For BeGeAsP (Pm), we look for the share of Ge replaced by Si that brings the density to 3.5 g/cm³, allowing a tolerance of 0.1 g/cm³. Each run is a PBE calculation in GPAW. Keep in mind that runs are possible at 0, 25, 50 and 75 % and at no other settings.

Our starting point is 25 %. There the result is 3.9 g/cm³. Since the result is too high and one run does not show which way to move, a second run follows at 0 %. It yields 4.1 g/cm³. A linear estimate from the last two runs points to about 75 %. The nearest setting we can use is 75 %, and it gives 3.5 g/cm³. The value at 75 %, 3.5 g/cm³, lies within the tolerance, and we stop here after three runs.